To find out at which pressure the volume per atom of TiNbO4 (P-4m2) equals 10.12 Å³ within 0.03 Å³, a series of PBE runs was made in VASP. Runs exist for 0, 2.5, 5 and 7.5 GPa and for no other settings.

The search begins at 0 GPa, with a result of 10.56 Å³.

So far the result is too high. We know that pressure lowers the volume per atom, so the search moves to 5 GPa. That run gives 10.21 Å³.

Right direction, too small a step. A run further along, at 7.5 GPa, comes out at 10.07 Å³.

This search has no setting that works. The target of 10.12 Å³ sits between the results for 5 GPa and 7.5 GPa, which are next to each other among the available settings, and neither is close enough. Of the two, 7.5 GPa comes nearest with 10.07 Å³. A linear interpolation gives about 6.6 GPa for the target.